There are 12 crystals of space group P3m1 that contain phosphorus to choose from. We want one with an effective hole mass of 0.397 mₑ, give or take 0.010 mₑ. We calculate one candidate at a time with PBE in VASP. The following table gives the minimum direct gap of every candidate, taken from earlier calculations.

| candidate | minimum direct gap (eV) |
|---|---|
| Ga4As3P | 0.4 |
| ScAl2BP4 | 0.8 |
| Al6As5P | 1.7 |
| Al2InAsP2 | 0.9 |
| AlBPN | 1.3 |
| Al2InP3 | 1.8 |
| Al3In3As5P | 0.5 |
| Al6AsP5 | 1.9 |
| Li3LaSbP | 1.0 |
| Ga5In3P8 | 0.6 |
| Al6Sb2As3P | 0.4 |
| Al4As3P | 1.7 |

For crystals of space group P3m1 that contain phosphorus, earlier results show that the minimum direct gap and the effective hole mass mostly rise together. So a larger minimum direct gap points to a larger effective hole mass. I chose candidates with this in mind.

We start with Al2InAsP2. The result is 0.219 mₑ. The result is below the target. The next candidate should have a larger minimum direct gap. We choose Al2InP3, at 1.8 eV. It gives 0.298 mₑ. That value is too low. We move to a larger minimum direct gap and take Al6AsP5, whose minimum direct gap is 1.9 eV. The result is 0.390 mₑ. The value is close enough to 0.397 mₑ. This crystal is the answer.